The aim is to find, among 13 crystals of space group Pm, one with a band gap of 0.831 eV within 0.070 eV. Candidates are calculated one at a time with G0W0@PBE in VASP. Structural relaxation had been carried out earlier with PBE+D3(BJ), not with the method of these calculations. Known values of the mean atomic mass for the candidates are as follows.

\begin{tabular}{lr}
\hline
candidate & mean atomic mass (u) \\
\hline
ZrPtSe2S2 & 84.73 \\
GaInSe2 & 85.62 \\
CrMoO6 & 30.49 \\
W3MoSe4S4 & 90.97 \\
W2Mo2Se3S5 & 79.73 \\
Mo4TeSe7 & 88.68 \\
CrTeO6 & 34.45 \\
PtSnSe2S2 & 89.31 \\
ScSb3Te4Se2 & 107.86 \\
Ga4Se3S & 68.48 \\
TaVSe5 & 89.54 \\
TiPtSe2S2 & 77.50 \\
ScVAs2Br2 & 67.59 \\
\hline
\end{tabular}

Within crystals of space group Pm, earlier data show that crystals with a higher mean atomic mass mostly have a smaller band gap. This is used to direct the search. The search begins with Mo4TeSe7. Its band gap is calculated as 0.946 eV. The result exceeds the target, so the search turns to a higher mean atomic mass. With W3MoSe4S4, whose mean atomic mass is 90.97 u, the value is 1.158 eV. Contrary to expectation, the result for W3MoSe4S4 moved away from the target. This shows that the mean atomic mass alone is not decisive. The search proceeds. Since the result is too high, ScSb3Te4Se2 is chosen next for its higher mean atomic mass of 107.86 u. The result is 0.859 eV. This matches the target of 0.831 eV within the tolerance, so the search is complete.